Among 10 crystals that contain arsenic, we looked for one with a minimum direct gap of 1.18 eV, allowing 0.07 eV, and evaluated the candidates one by one with r2SCAN in VASP.

The table below lists the mean nearest-neighbour distance of each candidate, as known from earlier calculations.

\begin{tabular}{lrr}
\hline
candidate & structure & mean nearest-neighbour distance (Å) \\
\hline
B4Sb2AsP & P3m1 & 2.10 \\
Mg3AsN & Pm-3m & 2.27 \\
AlIn5As6 & P3m1 & 2.59 \\
AlGa3In2As6 & P3m1 & 2.49 \\
Al4GaAs3N2 & I-4m2 & 2.21 \\
Ga2InAs3 & P3m1 & 2.48 \\
AlGa3SbAs3 & Cm & 2.47 \\
Al5SbAs2P2 & Imm2 & 2.45 \\
B3AsO6 & C2 & 1.41 \\
SrSiAs2 & I-42d & 2.55 \\
\hline
\end{tabular}

Since crystals that contain arsenic with a larger mean nearest-neighbour distance have mostly shown a smaller minimum direct gap in earlier results, the candidates are chosen with this in mind.

The search began with Al5SbAs2P2, with a result of 1.35 eV.

Since the result is too high, we chose AlGa3In2As6, whose mean nearest-neighbour distance is larger at 2.49 Å, and obtained 0.26 eV.

Since the result is too low, we chose AlGa3SbAs3, whose mean nearest-neighbour distance is smaller at 2.47 Å, and obtained 0.80 eV.

Taken together, the results so far and the rule guiding the search place the wanted crystal at a mean nearest-neighbour distance between 2.45 Å and 2.47 Å, but none of the remaining untried candidates falls in that range. The closest result was that of Al5SbAs2P2, at 1.35 eV, so the search ends here after three runs without a match.